Tuning the volume per atom of CrSi2 (P6_422) by strain along [0001] under uniaxial stress

The task is to find the strain along [0001] under uniaxial stress that brings the volume per atom of CrSi2 (P6_422) to 11.59 Å³ within 0.01 Å³. To this end, calculations were performed with PET-MAD-S 1.6 in UPET. It should be noted that results can be obtained only at -2.4, -1.2, 0, +1.2 and +2.4 %.

The initial run was made at 0 % and produced 11.66 Å³. Because stretching a crystal usually gives it more volume, a value that is too high indicates which side of the range to pursue. The run at −1.2 % was chosen on that basis and yields 11.59 Å³. This lies within the tolerance of the target, and the search is concluded after two runs.